### Finding the biaxial strain in the (010) plane that gives NbWSi4 (Amm2) a chosen volume per atom

The goal is the biaxial strain in the (010) plane at which NbWSi4 (Amm2) has a volume per atom of 14.591 Å³, to within 0.020 Å³. Each run uses PET-OMat-S in UPET. Runs are possible only at 0, +0.75, +1.5 and +2.25 %.

The first run, at 0 %, gives 14.459 Å³. So far the result is too low. We know that stretching a crystal usually gives it more volume. That points to +1.5 %, which gives 14.704 Å³. A straight line through the last two runs reaches the target near +0.81 %. The nearest available setting is +0.75 %, which gives 14.581 Å³. Close enough to the target of 14.591 Å³. The search ends after three runs.

Below is every run so far, listed in order of execution.

```
strain (%),volume per atom (Å³)
0,14.459
1.5,14.704
0.75,14.581
```